The task is to find the pressure that brings the density of HfNb3Si4 (Pmmm) to 7.66 g/cm³ within 0.03 g/cm³. I use PBEsol in VASP for each run. Runs are only possible at 0, 4, 8, 12 and 16 GPa.

The first run, at 0 GPa, gives 7.48 g/cm³.

With the value too low, I use the fact that pressure raises the density and pick 4 GPa next. This gives 7.66 g/cm³. The result lies within the tolerance, and I end the search.